## Dependence of the mean nearest-neighbour distance of Mg3Te2Se (Imm2) on biaxial strain in the (010) plane

This section determines the biaxial strain in the (010) plane at which the mean nearest-neighbour distance of Mg3Te2Se (Imm2) reaches 2.6794 Å, within 0.0006 Å, using CHGNet 0.3.0 calculations in the chgnet package. Runs can be carried out at 0, +0.75, +1.5 and +2.25 %, and at no other setting.

Starting at 0 %, the calculation returns 2.6749 Å.

Physical reasoning fixes the next step. The present value is too low, and stretching a crystal usually moves its atoms apart, so the search continues with +1.5 %, giving 2.6821 Å.

Following a straight line through the two latest results leads to about +0.94 %. The nearest setting, +0.75 %, produces 2.6790 Å.

The target of 2.6794 Å is thereby met within the tolerance, and the search ends after three runs.